Biaxial strain in the (0001) plane as a control on the c-axis lattice thermal conductivity at 300 K of Al2O3 (R-3c)

We want the c-axis lattice thermal conductivity at 300 K of Al2O3 (R-3c) at 29 W/(m K), within 1 W/(m K). Calculations with PET-MAD-S 1.6 in UPET tell us which biaxial strain in the (0001) plane achieves this. The answer has to come from a fixed set of settings, because runs are possible only at 0, +0.8, +1.6 and +2.4 %.

At 0 %, our first run yields 37 W/(m K). Our first choice is the setting at one end of the range, and the result is too high. Only one side is left to search. We continue with +1.6 %, which gives 29 W/(m K). With this value inside the tolerance, the search is complete after two runs.